To find the pressure giving AlInAs2 (P-4m2) a lattice parameter a of 4.1234 Å (tolerance 0.0020 Å), a series of PET-MAD-S 1.6+D3(BJ) calculations was run in UPET. Permitted settings for the runs: 0, 0.5, 1 and 2 GPa.

The first run, at 0 GPa, gives 4.1343 Å. Pressure usually shortens the lattice parameters, and the value so far is too high. The next run accordingly uses 0.5 GPa and yields 4.1238 Å. The deviation from the target is within the tolerance, which ends the search.